At which strain along [100] under uniaxial stress does the minimum optical phonon frequency of CoB (Cmcm) reach 179.5 cm⁻¹, to within 0.7 cm⁻¹? We answer this with PBE calculations in the unnamed code. Runs are possible only at the following settings: -1.2, 0, +1.2 and +2.4 %.

Our first run is at 0 %. It yields 189.6 cm⁻¹. The result lies too high. A single run shows no direction, so we add one at +1.2 %, giving 184.8 cm⁻¹. A straight line through the two latest results hits the target at about +2.5 %. The closest setting is +2.4 %, with a result of 179.1 cm⁻¹. The result lies within the tolerance, and the search is done after three runs.